Target: a density of 2.807 g/cm³ within 0.006 g/cm³ for Al2PN (P3m1). Variable: biaxial strain in the (11-20) plane. Calculations: PET-OMAD-S, UPET 0.3.1. Restriction: the setting is limited to -2, -1, 0, +1 and +2 %.

Run 1 (0 %): 2.747 g/cm³. It is known that stretching a crystal usually lowers its density. With the value too low, the search moves to -1 %, which gives 2.778 g/cm³.

The last two runs, joined by a straight line, put the target near -1.9 %. Run at -2 %, the closest available: 2.810 g/cm³. The target is 2.807 g/cm³, and this result is within the tolerance. Total: three runs.